Finding a target formation energy among crystals that contain bismuth

Among 8 crystals that contain bismuth, which one comes to a formation energy of -1.82 eV/atom, within 0.06 eV/atom? To find out, r2SCAN+rVV10 calculations are run in the unnamed code, one crystal at a time. From previous calculations, the mean nearest-neighbour distances of the candidates are:

| candidate | structure | mean nearest-neighbour distance (Å) |
|---|---|---|
| Bi4TeSO4 | Cmmm | 2.516 |
| Ge2BiSbS5 | R3m | 2.622 |
| NbSn2BiO6 | Amm2 | 2.026 |
| Ca2NbBiO6 | Amm2 | 1.997 |
| SnBiSbTe4 | C2/m | 3.075 |
| GeBi3SbTe7 | P3m1 | 3.041 |
| TaSn2BiO6 | Pmm2 | 2.052 |
| Ge2BiSbTe5 | R3m | 2.939 |

In previous results for crystals that contain bismuth, the formation energy is mostly higher when the mean nearest-neighbour distance is larger. That trend guides which candidate to try.

We start with Ge2BiSbTe5. Its formation energy comes out as -0.11 eV/atom. The result is too high. We move to a crystal with a smaller mean nearest-neighbour distance, TaSn2BiO6 (2.052 Å), which gives -1.79 eV/atom. That matches the target -1.82 eV/atom within the tolerance, and the search ends after two runs.